Which of 12 crystals of space group C2/m has a density of states at the Fermi level of 0.47 states/eV per atom, within 0.02 states/eV per atom? We calculate the density of states at the Fermi level one candidate at a time with r2SCAN in the unnamed plane-wave code. We take the crystal structures from an earlier relaxation with PBE.

We start from the known mean atomic mass of all candidates:

```
candidate,mean atomic mass (u)
Al2Ga3Fe5,54.24
Fe4Ni,56.41
Mn3NiTe4,91.74
Cd4Pd3,109.84
Mn3CoTe4,91.77
Ni5Pt,81.42
Cd4Ni3,89.39
Mn3CrTe4,90.90
Cr2NiTe4,96.16
Cu5Pt,85.47
Cd4Co3,89.49
Cd4Pt3,147.84
```

Earlier results on crystals of space group C2/m guide the search. In that group, crystals whose mean atomic mass is higher mostly have a lower density of states at the Fermi level. Ni5Pt comes first. Its density of states at the Fermi level is 0.83 states/eV per atom. We need a higher mean atomic mass and take Cd4Pd3, with 109.84 u. It returns 0.34 states/eV per atom. Fitting a straight line to the last two results places the target at a mean atomic mass of about 102.30 u. Cr2NiTe4, at 96.16 u, is the closest of those left, and its result is 0.46 states/eV per atom. This meets the target 0.47 states/eV per atom, so this crystal is the one we look for. The search ends after three runs.